The question is which biaxial strain in the (010) plane brings the mean nearest-neighbour distance of Ni2Ir2SiGe3 (Pm) to 2.4113 Å within 0.0010 Å. It is answered by runs with r2SCAN in VASP 6.6.1. Runs are possible only at -1.5, 0, +1.5 and +3 %.

The search starts at 0 %. The result is 2.3960 Å. So far the value is too low. It is known that stretching a crystal usually moves its atoms apart. This points to +1.5 % as the next setting. The result is 2.4052 Å. A linear estimate from the last two runs puts the target at about +2.5 %. The closest setting on offer is +3 %. It gives 2.4107 Å. This is within the tolerance. The search ends.

Below is every run from this search, earliest first.

| strain (%) | mean nearest-neighbour distance (Å) |
|---|---|
| 0 | 2.3960 |
| 1.5 | 2.4052 |
| 3 | 2.4107 |